To find the pressure for which the density of states near the Fermi level of NbTeO (Pmn2_1) equals 0.527 states/eV per atom within 0.005 states/eV per atom, we run a series of PBE calculations in CP2K. We used crystal structures relaxed earlier with PBEsol. Runs can be carried out at 0, 5, 10 and 20 GPa but not in between or beyond these settings.

We start at 0 GPa, which gives 0.629 states/eV per atom. With the first run already at an end of the range and its value too high, there was just one direction left to go. Moving that way to 5 GPa gave 0.597 states/eV per atom. A straight line through the last two runs reaches the target at about 15.9 GPa. The nearest available setting is 20 GPa, which gives 0.529 states/eV per atom. That is within the tolerance, so the search stops here.